# Finding a crystal with a chosen formation energy among crystals that contain ruthenium

Among 10 crystals that contain ruthenium, we look for a formation energy of −0.83 eV/atom, within 0.06 eV/atom. The formation energy of each candidate is calculated in turn, with SevenNet-0 in SevenNet 0.13.0. From earlier calculations we already know the volume per atom of every candidate. These values are collected in the following table.

```
candidate          volume per atom (Å³)
IrRuSiGe (Pmn2_1)                14.682
BaCaRu2O6 (I-42m)                12.676
CaRu2PbO6 (I-42m)                12.260
NbRuO4 (Cmmm)                    11.591
CoNiRuGe6 (P3m1)                 16.146
Al4Co2PtRu (Cmmm)                12.828
Co6Ag5Ru3 (P3m1)                 14.161
IrRuO4 (Cmmm)                    10.901
Al5Co2Ru3 (P2/m)                 12.925
CoPtRu2Si4 (Pm)                  13.502
```

For crystals that contain ruthenium, earlier results give a useful rule: the volume per atom and the formation energy mostly rise together, so a larger volume per atom points to a higher formation energy. We let this guide the search. For CaRu2PbO6, our first candidate, the calculation gives −1.38 eV/atom. Too low. We therefore choose CoPtRu2Si4, with a larger volume per atom of 13.502 Å³, and obtain −0.65 eV/atom. Fitting a straight line through the last two points, we aim for a volume per atom of about 13.196 Å³. That leads us to Al5Co2Ru3 (12.925 Å³), which gives −0.68 eV/atom. Too high. We therefore choose BaCaRu2O6, with a smaller volume per atom of 12.676 Å³, and obtain −1.75 eV/atom. That is too low, so we turn to a crystal with a larger volume per atom: Al4Co2PtRu, with 12.828 Å³. It gives −0.79 eV/atom. That is within the tolerance, so this crystal is the one we wanted.